The biaxial strain in the (0001) plane is sought at which KInS2 (R-3m) has a density of 3.89 g/cm³ within 0.01 g/cm³. Each run is a PBEsol calculation in VASP 6.6.1. The choice of setting is restricted to -0.75, 0, +0.75 and +1.5 %.

At 0 %, the first result is 3.85 g/cm³.

Because stretching a crystal usually lowers its density, a value that is too low calls for a move to −0.75 %. That setting gives 3.89 g/cm³.

The target 3.89 g/cm³ is met within the tolerance, which ends the search after two runs.